For GaN (wurtzite), the strain along [11-20] under uniaxial stress that gives a minimum optical phonon frequency of 134 cm⁻¹, within 1 cm⁻¹, is sought with vdW-DF-cx calculations in SIESTA 5.4.2. Available settings for runs: 0, +0.5, +1 and +1.5 %, and none in between.

The first run, at 0 %, gives 142 cm⁻¹. The first run used the extreme setting and gave a value that is too high, so only settings on one side remain. The next is +1 %, which gives 138 cm⁻¹. The step helped but fell short. A run further on, at +1.5 %, yields 134 cm⁻¹. This is within tolerance of the target, 134 cm⁻¹, and the search ends after three runs.